The electron affinity was to come to 4.107 eV, within 0.070 eV, for one of 12 films that contain zinc. The candidates were calculated singly with r2SCAN in VASP. Relaxation of the structures had been done with PBE, ahead of the calculations listed here. The table below lists the band gap of each candidate, taken from earlier calculations.

| candidate | crystal structure | film | band gap (eV) |
|---|---|---|---|
| ZnTe(110) | zinc blende | 19.7 Å | 1.921 |
| Ca2Zn2SeS3(11-20) | P3m1 | 6.3 Å | 2.885 |
| ZnAs(001) | Pbca | 7.6 Å | 1.135 |
| ZnS(110) | zinc blende | 9.6 Å | 2.848 |
| MgZnO2(11-20) | R3m | 6.5 Å | 2.485 |
| ZnCdSeS(11-20) | P3m1 | 8.2 Å | 2.247 |
| ZnSnSb2(110) | I-42d | 9.0 Å | 0.247 |
| Zn2Hg3Te4Se(010) | Cm | 4.5 Å | 1.837 |
| Mg3Zn2O5(110) | I4/mmm | 6.4 Å | 2.619 |
| ZnGeAs2(110) | I-42d | 10.2 Å | 0.616 |
| Zn4SeS3(10-10) | – | 13 Å, Se at the surface | 2.194 |
| Zn3TeSe2(10-10) | – | 10 Å, Te at the surface | 1.508 |

Among films that contain zinc, earlier results had shown that the electron affinity was mostly smaller where the band gap was larger. The candidates were picked with this in mind. Zn4SeS3(10-10) came first and gave an electron affinity of 3.623 eV. This was too low, so a crystal with a smaller band gap came next: Zn3TeSe2(10-10), whose band gap was 1.508 eV. It gave 3.641 eV. The result was too low. Next came ZnAs(001), with a smaller band gap of 1.135 eV, which gave 3.833 eV. A linear estimate from the last two results pointed to a band gap of about 0.603 eV. The nearest remaining candidate was ZnGeAs2(110) (0.616 eV), which gave 4.589 eV. Across four runs, the best result was 3.833 eV, obtained for ZnAs(001). The results and the rule guiding the search indicated that the wanted crystal should have a band gap between 0.616 eV and 1.135 eV. Since no untried candidate lay in that range, the search was ended there.